The question here is at which strain along [0001] under uniaxial stress the maximum zone-centre phonon frequency without LO shift of SiC (R3m) reaches 956 cm⁻¹, within 3 cm⁻¹. We answer it with PBEsol calculations in the unnamed code. We can run the calculation at -2, -1, 0, +1 and +2 %, and at no other setting.

At 0 %, the first calculation gives 940 cm⁻¹.

Too low so far. We need a second point to see the trend, and a run at -1 % gives 955 cm⁻¹. The result lies within the tolerance, which completes the search after two runs.